At what share of Cl replaced by Br does the density of LiCl (rock salt) come to 2.513 g/cm³, within 0.070 g/cm³? This is settled by calculations with r2SCAN in the unnamed code. Runs could be performed at 0, 25, 50, 75 and 100 % and at no other settings.

The first run, at 75 %, gives 3.198 g/cm³. The value exceeds the target, and the way to go is not yet known. A run at 25 % gives 2.506 g/cm³.

The result meets the target of 2.513 g/cm³ within the tolerance, so the search stops here. An interpolation between the runs places exactly 2.513 g/cm³ at about 25.5 %.